The question is which of 10 gallium-doped crystals that contain oxygen has a change in volume per atom of 2.09 %, within 0.07 %. We calculate the change in volume per atom one candidate at a time, with MACE-MPA-0 in MACE 0.3.16.

Before choosing, we list the distance to the site's neighbours of each candidate, which earlier calculations have already provided.

\begin{tabular}{lrrr}
\hline
candidate & crystal structure & defect & mean distance to neighbours (Å) \\
\hline
Si3GeO8 & C2/m & Ga-doped, cell of 36 atoms & 1.946 \\
MgZn2O3 & Cmc2\_1 & Ga-doped, cell of 24 atoms & 1.905 \\
ZrSiO4 & I4\_1/a & Ga-doped, cell of 60 atoms & 1.862 \\
SrTiO3 & cubic perovskite & Ga-doped, cell of 35 atoms & 1.994 \\
La2Zr2O7 & Fd-3m & Ga-doped, cell of 44 atoms & 2.060 \\
CaSiSnO5 & C2/c & Ga-doped, cell of 32 atoms & 1.850 \\
ZnGeO3 & R3c & Ga-doped, cell of 40 atoms & 1.964 \\
TiCdAg2O4 & P-3m1 & Ga-doped, cell of 32 atoms & 2.080 \\
Zn2GeSnO6 & R3 & Ga-doped, cell of 40 atoms & 2.011 \\
HfSiGe2O8 & Pmmm & Ga-doped, cell of 36 atoms & 2.012 \\
\hline
\end{tabular}

Among gallium-doped crystals that contain oxygen, a larger distance to the site's neighbours has mostly gone with a smaller change in volume per atom in earlier results. We use this to decide which candidate to try.

The search begins with Ga-doped La2Zr2O7, whose change in volume per atom turns out to be -0.81 %.

Too low. The next candidate, Ga-doped CaSiSnO5, has a smaller distance to the site's neighbours of 1.850 Å and gives 2.09 %.

With this crystal the target of 2.09 % is met, and the search ends after two runs.